**Searching crystals of space group C2 for a wanted value of formation energy**

The target was a formation energy of -0.275 eV/atom, with a tolerance of 0.040 eV/atom, and the candidates were 12 crystals of space group C2. Each run used PET-OMat-S+D3(BJ) in UPET and covered a single candidate.

The mean nearest-neighbour distance of each candidate was already known from earlier calculations and is listed below.

| candidate | mean nearest-neighbour distance (Å) |
|---|---|
| MgZn2Cd3Hg2Te8 | 2.7104 |
| LiIn5Te8 | 2.7679 |
| Li6HS2Cl | 2.0827 |
| Cd2As3P | 2.4408 |
| AlGa2In2P5 | 2.4039 |
| Hf3Si3N8 | 1.7982 |
| Hg5Te3Se2 | 2.7273 |
| Mg2Cd2HgSe5 | 2.5888 |
| Li6HS2Br | 2.1140 |
| In5CuTe8 | 2.7260 |
| Al3GaCd2Se8 | 2.4443 |
| Li6HS2I | 2.1569 |

The choice was guided by earlier results for crystals of space group C2: among them, a larger mean nearest-neighbour distance mostly came with a higher formation energy.

1. The search started with Al3GaCd2Se8. Its formation energy was -0.726 eV/atom.
2. The value lay below the target, so the search moved to a larger mean nearest-neighbour distance. For Hg5Te3Se2, with 2.7273 Å, the calculation gave -0.111 eV/atom.
3. According to a straight line through the two latest points, the target corresponded to a mean nearest-neighbour distance near 2.6518 Å. We chose MgZn2Cd3Hg2Te8, whose mean nearest-neighbour distance of 2.7104 Å came closest, and obtained -0.345 eV/atom.
4. Since the value was below the target, the search moved to a larger mean nearest-neighbour distance with In5CuTe8, at 2.7260 Å, which gave -0.255 eV/atom.

This crystal fell within the tolerance, so the search was complete after four runs.